## Search over thickness of a film with (010) faces for a given density of states near the Fermi level of TaW (Cmmm)

For TaW (Cmmm), we look for the thickness of a film with (010) faces at which the density of states near the Fermi level equals 1.286 states/eV per atom within a tolerance of 0.020 states/eV per atom. The answer is found by running PBE calculations in VASP at several settings. Calculations in this data set can be run only at 4.6, 6.9, 9.2 and 11.5 Å, and no intermediate settings are available.

At 9.2 Å, the starting point, the calculation yields 0.826 states/eV per atom.
The value is below the target. Since one run alone does not tell in which direction to go, a second one follows at 6.9 Å, giving 0.936 states/eV per atom.
The last step went in the right direction but not far enough, so the next run is made further on, at 4.6 Å, and gives 1.298 states/eV per atom.
With this the search was complete, since the result is within the tolerance.